We wanted to find the share of As replaced by Sb at which the lattice parameter c of Al2Ga3As4P (Cm) came to 5.8781 Å, within 0.0200 Å, and answered this with PBE calculations in VASP 6.6.1. Only 0, 25, 50, 75 and 100 % were open to calculation, so the answer had to be chosen from among these values.

Starting at 100 %, we found 6.0595 Å.
With the first run at the end of the available range and its result too high, every remaining candidate lay on one side. We took 50 % next and obtained 5.8810 Å.
The result was close enough to 5.8781 Å, within the tolerance, and the search stopped here.